This section determines the biaxial strain in the (0001) plane at which the mean nearest-neighbour distance of HfSn4Se10 (P-3m1) reaches 2.723 Å, within 0.001 Å. The question is answered by calculations with rev-vdW-DF2 in VASP. For this purpose, computations are limited to the values -1, -0.5, 0, +0.5 and +1 %.

An initial calculation at 0 % yields 2.729 Å. It is known that stretching a crystal usually moves its atoms apart. As the value at this stage is too high, the search proceeds to -1 %, which gives 2.719 Å. A linear estimate based on the last two results places the target near -0.60 %. The run is therefore made at -0.5 %, the closest available setting, and yields 2.724 Å. The result is therefore close enough to the target of 2.723 Å, and the search ends after three runs.